## Si (Ia-3) and biaxial strain in the (001) plane: a step-by-step search for a wanted maximum zone-centre phonon frequency without LO shift

The task is to find the biaxial strain in the (001) plane at which Si (Ia-3) has a maximum zone-centre phonon frequency without LO shift of 460 cm⁻¹, give or take 2 cm⁻¹. We use PBE in VASP and try one setting after another. Only -2, -1, +1 and +2 % are available as settings for the runs, and any answer must be chosen from among them.

We begin with a first run at −2 %, which gives 476 cm⁻¹.

Since the first run sat at the edge of the available settings and its value was too high, all remaining candidates lie on one side. Of these, +1 % comes next, and it gives 440 cm⁻¹.

A linear estimate from the last two runs points to roughly −0.7 %. The nearest setting we can use is −1 %, which gives 461 cm⁻¹.

The result lies within the tolerance, which means the search is finished. Reaching 460 cm⁻¹ took three runs.